I used r2SCAN in the unnamed code to find which of 10 crystals of space group P4/mmm reaches a volume per atom of 11.01 Å³. The tolerance was 0.40 Å³, and each run covered one candidate. Each candidate's mean atomic mass is already available. I list them below.

| candidate | mean atomic mass (u) |
|---|---|
| Ti3Zn2W | 76.37 |
| TaNbN2 | 75.47 |
| NbRuPb2O6 | 70.44 |
| Mg2TaPt3 | 135.80 |
| ZrMoN2 | 53.80 |
| Gd4BiSbN4 | 101.58 |
| Cs2BrCl | 95.29 |
| Hf2ZnIN3 | 84.47 |
| Y3Zn2Pd | 83.98 |
| Ba2SnPbO6 | 69.66 |

Earlier results tell us something about crystals of space group P4/mmm. When the mean atomic mass is higher, the volume per atom is mostly larger too. I relied on that.

1. The search began with NbRuPb2O6. That gives 12.91 Å³.
2. The value is too high. Next came Ba2SnPbO6, with a lower mean atomic mass of 69.66 u. That gives 14.94 Å³.
3. Ba2SnPbO6 took the result further from the target. That shows the mean atomic mass is only a rough guide. To bring the result down, a candidate with a lower mean atomic mass is needed. The next calculation is for ZrMoN2, with a mean atomic mass of 53.80 u, and gives 11.07 Å³.

That matches the target of 11.01 Å³. The search ends with this crystal, after three runs.